Here the task is to find the biaxial strain in the (0001) plane that brings the density of BiSbTe2S (R3m) to 6.854 g/cm³, with a tolerance of 0.010 g/cm³. The runs are done with PET-MAD-S 1.6+D3(BJ) in UPET. The runs I have available cover -2, -1, 0, +1 and +2 % and nothing in between.

My first calculation is at +2 %. It gives 6.609 g/cm³.

Since the value is too low and stretching a crystal usually lowers its density, I shift to +1 %. The result there is 6.660 g/cm³.

Drawing a straight line through the last two results, I expect the target near −2.8 %. I take the closest available setting, −2 %, and get 6.856 g/cm³.

This is near enough to 6.854 g/cm³, and the search is finished.